## Locating the biaxial strain in the (001) plane that gives HfCo2 (cubic Laves) a chosen maximum atomic spin moment

Calculations with PBEsol, run in VASP, are used to find the biaxial strain in the (001) plane at which HfCo2 (cubic Laves) has a maximum atomic spin moment of 0.23 μB to within 0.01 μB. The choice of setting is confined to -1.5, -1, -0.5 and 0 %.

A first run at -1 % yields 0.16 μB.

This lies below the target, and one point gives no direction. A second run at 0 % returns 0.23 μB.

The search ends at 0 %: 0.23 μB, within tolerance, after two runs.